Task: find which of 11 crystals with the wurtzite structure has an effective hole mass of 0.637 mₑ, within 0.020 mₑ. The effective hole mass is calculated for one candidate at a time with r2SCAN in VASP. The following minimum direct gaps come from earlier calculations on the candidates.

| candidate | minimum direct gap (eV) |
|---|---|
| AlSb | 1.4 |
| CdSe | 1.1 |
| BN | 9.0 |
| SiGe | 0.8 |
| LiCl | 6.8 |
| InP | 1.1 |
| ZnO | 1.2 |
| GaAs | 0.9 |
| ZnSe | 1.9 |
| MgSe | 3.3 |
| CdTe | 1.2 |

In earlier results on crystals with the wurtzite structure, minimum direct gaps and effective hole masses mostly rise together, a larger minimum direct gap going with a larger effective hole mass. The search relies on this. First, InP is calculated. Its effective hole mass is 0.208 mₑ. Next, with a larger minimum direct gap: MgSe (3.3 eV), giving 0.625 mₑ. The crystal therefore meets the target 0.637 mₑ, which completes the search.